**Searching crystals that contain barium for a target mean nearest-neighbour distance**

The task is to find, among 15 crystals that contain barium, one with a mean nearest-neighbour distance of 2.6595 Å ± 0.0400 Å. Candidates are calculated one by one with PBEsol in GPAW 26.7.0. The mean atomic mass of each candidate is already known:

```
candidate    structure  mean atomic mass (u)
BaCaGa2Bi2        P2/m                122.47
BaSiBH            P3m1                 44.31
Ba2Hf2SiCl5       Immm                 83.70
BaAu2           P6/mmm                177.09
BaCdPF          P4/nmm                 74.93
Ba3P2S8          P-3m1                 56.19
BaTiCuH6         F-43m                 28.31
BaP2C             R-3m                 52.82
BaAgTeF         P4/nmm                 97.95
BaFe2P2Br2        C2/m                 67.25
BaAlCuH6         F-43m                 25.99
BaZrPb2Se7        Imma                108.70
BaSrAg4O4        I-4m2                 72.04
Ba2PCl            R-3m                 85.27
BaMnPF          P4/nmm                 60.56
```

In crystals that contain barium, mean atomic mass and mean nearest-neighbour distance mostly rise together, according to earlier results. So a higher mean atomic mass points to a larger mean nearest-neighbour distance. This guides the choice.

First comes Ba3P2S8, with a mean nearest-neighbour distance of 2.2885 Å. The result is below the target, so a crystal with a higher mean atomic mass comes next. This is Ba2PCl, with 85.27 u. Its result is 3.1970 Å. A straight line through the last two results reaches the target at a mean atomic mass near 68.07 u. The closest candidate still left is BaFe2P2Br2 (67.25 u), which gives 2.3763 Å. A linear estimate from the last two results gives a mean atomic mass of about 73.47 u. The nearest remaining candidate is BaSrAg4O4, with 72.04 u. Its result is 2.1452 Å. The result for BaSrAg4O4 moved away from the target, against the rule of thumb. So the mean atomic mass is not all that counts. The search goes on. To bring the value up toward the target, Ba2Hf2SiCl5 was taken next for its higher mean atomic mass of 83.70 u. The result was 2.6999 Å. Joining the last two results with a straight line gives a target mean atomic mass of about 82.85 u. Next is BaCdPF, the closest left at 74.93 u. It gives 2.6549 Å. This is the crystal that was sought. The search ends.